For SrCaO2 (R-3m), the biaxial strain in the (0001) plane is varied until the density reaches 4.281 g/cm³ within 0.009 g/cm³. Each run is a rigid-ion Morse calculation in LAMMPS 22 Jul 2025. No values are stored for settings other than -2, -1, 0, +1 and +2 %.

At 0 %, the starting run gives 4.361 g/cm³. So far the result is too high, and stretching a crystal usually lowers its density. This points to +2 % as the next setting. It gives 4.275 g/cm³.

Since this lies within the tolerance of the target, no further runs are needed. The value of 4.281 g/cm³ itself would fall at about +1.86 %, by interpolation between the runs.